For WMoSiC (P3m1), the biaxial strain in the (0001) plane is varied until the strain normal to the plane reaches −1.4 % within 0.1 %, with each run calculated by PBE in CP2K 2026.2. The choice is limited to -2, -1, +1 and +2 %, because runs were possible only at these settings.

The first run, at −1 %, gives 0.7 %. Up to this point the value was too high. It is known that a crystal that is stretched in a plane usually gets thinner across it, so the search moved to +2 % and obtained −1.3 %. This is within the tolerance, so the search ended after two runs.